The aim is the strain along [0001] under uniaxial stress that brings the volume per atom of Er2Al3Cu (R-3m) to 18.103 Å³ within 0.020 Å³. The calculations use LDA in VASP. Calculations are available only at -1.6, -0.8, 0, +0.8 and +1.6 %.

At -0.8 %, the first calculation yields 17.851 Å³. It is known that stretching a crystal usually gives it more volume. As the result was too low, the search moved to 0 % and obtained 17.925 Å³. A straight line through the last two runs reaches the target at about +1.92 %. The nearest available setting, +1.6 %, gives 18.099 Å³. With this, the search for 18.103 Å³ is complete after three runs.